A search was made for the pressure at which the lattice parameter c of Ba2Sc4ZrHfO12 (Pm) equals 5.660 Å to within 0.007 Å, using PBEsol as implemented in VASP. Calculations are available only at 0, 4, 8 and 16 GPa, so the search is confined to these settings.

At 16 GPa, the initial run yields 5.509 Å.

Because pressure usually shortens the lattice parameters, a result that is too low points to the side of the range where 4 GPa lies, and the run at that setting gave 5.615 Å.

A linear estimate based on the two most recent runs places the target near -1.1 GPa, so the next calculation is made at 0 GPa, the closest available setting. It yields 5.657 Å.

This lies within the tolerance, and the search ended there.